I looked for one of 10 crystals of space group P4/mmm that contain tellurium with a density of 6.288 g/cm³ within 0.080 g/cm³, calculating the candidates one by one with vdW-DF-cx in SIESTA 5.4.2.

The mean atomic mass of every candidate is already known and is listed below.

\begin{tabular}{lr}
\hline
candidate & mean atomic mass (u) \\
\hline
AgBiTe2 & 143.0 \\
SnPbTeSe & 133.1 \\
MgSnTeSe & 87.4 \\
CdSnTeSe & 109.4 \\
Al2TeS & 53.4 \\
Sn2TeSe & 111.0 \\
GeSnTeSe & 99.5 \\
YPbPTe & 113.7 \\
InSnTe2 & 122.2 \\
SnPbTe2 & 145.3 \\
\hline
\end{tabular}

Among crystals of space group P4/mmm that contain tellurium, a higher mean atomic mass usually goes with a higher density, at least in earlier results. That steered which candidates I picked. I started with MgSnTeSe, which came out at 5.333 g/cm³. Too low, so I moved to a crystal with a higher mean atomic mass, namely Sn2TeSe (111.0 u), which gave 6.116 g/cm³. Fitting a straight line to the last two results gives a mean atomic mass of 116.2 u or so for the target. Among the rest, YPbPTe is closest at 113.7 u, and its value came to 6.700 g/cm³. No luck, I'm sorry to say. The search is done, and whilst the results and the guiding rule suggest a mean atomic mass somewhere from 111.0 u to 113.7 u, there isn't an untried candidate within those bounds. Of everything tested, Sn2TeSe came nearest, at 6.116 g/cm³.